The task is to find the biaxial strain in the (001) plane that gives GaIn4AsP4 (Cm) a density of 4.951 g/cm³. The result may differ from the target by 0.010 g/cm³. Each run uses PBEsol in VASP 6.6.1. The only settings that can be computed are -2, -1, 0, +1 and +2 %.

The first setting tried is +2 %. The calculation gives 4.788 g/cm³.

The current value is too low. From physics, stretching a crystal usually lowers its density. The search therefore moves to 0 %. This run gives 4.881 g/cm³.

The direction was right, but the step was too short. We go further, to -1 %. This gives 4.931 g/cm³.

The last step helped but did not go far enough. The next run, at -2 %, goes further. It gives 4.984 g/cm³.

The settings -2 % and -1 % are neighbours. The target of 4.951 g/cm³ lies between their results. Neither result is within the tolerance. The closer one comes from -1 %, with 4.931 g/cm³. A straight line between the two results reaches the target at about -1.4 %.